### Tuning the volume per atom of TaSi3C4 (P3m1) through the share of Ta replaced by Hf

In this exercise we ask at which share of Ta replaced by Hf the volume per atom of TaSi3C4 (P3m1) reaches 12.54 Å³, within 0.03 Å³. We answer the question with GFN1-xTB calculations in tblite 0.8.0. Only 0, 33.3, 66.7 and 100 % are available as settings for the runs, and any answer must be chosen from among them.

At 0 %, where we start, the calculation gives 11.90 Å³.

Run one took an extreme setting and fell short. Settings on one side are all that is left. Trying 33.3 % gives 12.20 Å³.

If we draw a straight line through the two most recent results, it meets the target near 71 %. We therefore run at 66.7 %, the closest setting we can use, and get 12.38 Å³.

The linear estimate based on the last two runs is about 96 %. Since 100 % is the nearest setting we have, we run there and find 12.53 Å³.

This lies within the tolerance of the target, so the search ends here.